### Pressure and the lattice parameter b of ZnCd4HgS6 (Cm)

At which pressure does the lattice parameter b of ZnCd4HgS6 (Cm) reach 4.01 Å, within 0.01 Å? Calculations with Stillinger-Weber in LAMMPS 22 Jul 2025 answer this. The calculations can be done at 0, 1, 2, 3 and 4 GPa only.

First, a run at 1 GPa. It gives 4.06 Å.

The current result is too high. Because pressure usually shortens the lattice parameters, the search turned to 2 GPa, which gave 4.05 Å.

The last step went the right way but not far enough. So the next run is at 3 GPa, further on. It gives 4.03 Å.

Drawing a straight line through the last two results gives about 4.0 GPa. The run at 4 GPa, the nearest setting, yields 4.01 Å.

The search ends here. The setting 4 GPa gives 4.01 Å, which meets the target.

The table shows the full set of runs in their original order.

<table>
<tr><th>pressure (GPa)</th><th>b (Å)</th></tr>
<tr><td>1</td><td>4.06</td></tr>
<tr><td>2</td><td>4.05</td></tr>
<tr><td>3</td><td>4.03</td></tr>
<tr><td>4</td><td>4.01</td></tr>
</table>